Using VASP at the PBEsol level, I search 10 crystals with the Heusler structure that contain lead for an elastic constant C12 of 170.2 GPa, with a tolerance of 6.0 GPa, calculating one candidate at a time. The table gives the formation energy of every candidate, as obtained in earlier calculations.

\begin{tabular}{lr}
\hline
candidate & formation energy (eV/atom) \\
\hline
YCu2Pb & -0.2136 \\
ZnNi2Pb & 0.0682 \\
Li2InPb & -0.2962 \\
CdAg2Pb & 0.0968 \\
TaNi2Pb & 0.1164 \\
Ac2ZnPb & -0.3551 \\
FeRu2Pb & 0.4134 \\
YPd2Pb & -0.7102 \\
Li2CdPb & -0.2914 \\
CdCu2Pb & 0.2535 \\
\hline
\end{tabular}

Among crystals with the Heusler structure that contain lead, a higher formation energy has mostly gone with a higher elastic constant C12 in earlier results, and I rely on this to choose among the candidates. I start with CdAg2Pb, whose elastic constant C12 comes out as 74.2 GPa. The value lies below the target, so I select FeRu2Pb, with a higher formation energy of 0.4134 eV/atom. I find 172.0 GPa. This crystal matches the target of 170.2 GPa within the tolerance, so it is the one I was looking for. The search took two runs.